### The density of crystals of space group Pmma and a search for a target value

Using LAMMPS 22 Jul 2025 with MEAM, the density is calculated for one candidate at a time, to find which of 10 crystals of space group Pmma has a value of 14.445 g/cm³, within 0.400 g/cm³. The mean atomic mass of each candidate is already known and is listed in the table below.

```json
[
  {"candidate": "Mn2Fe3Co3", "mean atomic mass (u)": 56.78},
  {"candidate": "MgAl", "mean atomic mass (u)": 25.64},
  {"candidate": "PtMo", "mean atomic mass (u)": 145.52},
  {"candidate": "CoPt", "mean atomic mass (u)": 127.01},
  {"candidate": "Al2CoNi", "mean atomic mass (u)": 42.90},
  {"candidate": "MnCo2Ni", "mean atomic mass (u)": 57.87},
  {"candidate": "Fe3Co", "mean atomic mass (u)": 56.62},
  {"candidate": "MnFe2Ni3", "mean atomic mass (u)": 57.12},
  {"candidate": "TiPt", "mean atomic mass (u)": 121.47},
  {"candidate": "VPt", "mean atomic mass (u)": 123.01}
]
```

Previous results for crystals of space group Pmma indicate that the density is mostly higher where the mean atomic mass is higher. This relation guided the search.

CoPt is calculated first, with a result of 15.604 g/cm³.

This is too high, so the next candidate has a lower mean atomic mass: TiPt, with 121.47 u. It gives 12.764 g/cm³.

The value is too low. The next choice is therefore VPt, which has a higher mean atomic mass of 123.01 u, and its result is 14.549 g/cm³.

With 14.549 g/cm³, VPt is close enough to 14.445 g/cm³, and the search ends after three runs.